To establish the strain along [0001] under uniaxial stress that gives Na2AgSn (P6_3/mmc) a density of 4.37 g/cm³, within 0.01 g/cm³, a series of PET-MAD-S 1.6 calculations is run in UPET. Calculations are available only at 0, +0.75, +1.5 and +2.25 %.

A first calculation at 0 % yields 4.40 g/cm³. Stretching a crystal usually lowers its density, as is known. As the value so far is too high, the search continues with +1.5 %, which produces 4.35 g/cm³. On a linear estimate from the last two points, the target would be met at about +0.90 %. A run at +0.75 %, the nearest setting available, gives 4.37 g/cm³. This lies within the tolerance, and no further runs are required.